Task: find the pressure at which the lattice parameter a of Tl (hcp) reaches 3.5314 Å, within 0.0040 Å. Calculations with r2SCAN in VASP. Runs are available only at 0, 0.5, 1 and 2 GPa.

The first calculation, at 0 GPa, gives 3.5728 Å. Because pressure usually shortens the lattice parameters, a value that is too high calls for a step toward 0.5 GPa. Run at 0.5 GPa: 3.5491 Å. Estimate by straight line: 0.87 GPa. Next run at 1 GPa: 3.5288 Å. The result is close enough to 3.5314 Å. Search ends.